Target: a change in volume per atom of 2.049 % within 0.100 %, among 10 point defects in crystals that contain oxygen. Each candidate was calculated individually with PBEsol using the unnamed code. For each candidate, the distance to the site's neighbours is available from earlier calculations and is given in the following table.

<table>
<tr><th>candidate</th><th>crystal structure</th><th>defect</th><th>mean distance to neighbours (Å)</th></tr>
<tr><td>SiGeN2O</td><td>P2_1</td><td>B-doped, cell of 30 atoms</td><td>1.549</td></tr>
<tr><td>BaTiO3</td><td>Amm2</td><td>8.33% Cd</td><td>2.217</td></tr>
<tr><td>SrCuO2</td><td>Cmcm</td><td>Ba-doped, cell of 32 atoms</td><td>2.692</td></tr>
<tr><td>Ca3SiO</td><td>Imma</td><td>P-doped, cell of 40 atoms</td><td>3.312</td></tr>
<tr><td>Mg3Nb6O11</td><td>P-3m1</td><td>W-doped, cell of 40 atoms</td><td>2.089</td></tr>
<tr><td>Ta3NbN4O4</td><td>Cm</td><td>8.33% C</td><td>1.995</td></tr>
<tr><td>ZrHfGe2O8</td><td>I-4</td><td>Si-doped, cell of 24 atoms</td><td>1.673</td></tr>
<tr><td>LiTaO3</td><td>R3c</td><td>12.5% Te</td><td>2.039</td></tr>
<tr><td>LaYAl2O6</td><td>R32</td><td>Si-doped, cell of 40 atoms</td><td>1.798</td></tr>
<tr><td>Ba3ZrNb2O9</td><td>P-3m1</td><td>25% Bi</td><td>2.316</td></tr>
</table>

Within point defects in crystals that contain oxygen, earlier results link a larger distance to the site's neighbours to a larger change in volume per atom in most cases. The candidates were chosen on this basis.

1. For Ba3ZrNb2O9 with 25% Bi, the first candidate, the calculated change in volume per atom is 4.954 %.
2. Since the value exceeds the target, B-doped SiGeN2O was taken next because of its smaller distance to the site's neighbours of 1.549 Å. The result is -2.484 %.
3. Linear estimate: a distance to the site's neighbours of about 2.016 Å. Nearest remaining candidate: Ta3NbN4O4 with 8.33% C, with 1.995 Å. Result: 0.559 %.
4. A straight line through the last two points reaches the target at a distance to the site's neighbours of about 2.213 Å. Among the candidates not yet calculated, BaTiO3 with 8.33% Cd (2.217 Å) is closest and yields 2.084 %.

The result matches the target of 2.049 % within the tolerance, so this is the crystal sought.